### The share of P replaced by As at which Au2P3 (C2/m) attains a chosen lattice parameter c

We next determine the share of P replaced by As that gives Au2P3 (C2/m) a lattice parameter c of 4.83 Å, within 0.01 Å, through a series of PBEsol calculations in Quantum ESPRESSO. Runs are available at 0, 16.7, 66.7, 83.3 and 100 % and at no other settings.

Beginning at 100 %, we find 4.95 Å. Because the first run was already at a limit of the range and came out too high, the remaining choices all fall on one side. 83.3 % was next in line and produced 4.92 Å.

The linear estimate based on the last two runs is about 33 %. Running at 16.7 %, the nearest setting on offer, gives 4.76 Å. Following a straight line through the two most recent runs, we expect the target around 46 %. At 66.7 %, the nearest available setting, we obtain 4.83 Å. This is close enough to 4.83 Å to satisfy the tolerance, and the search stops at this point.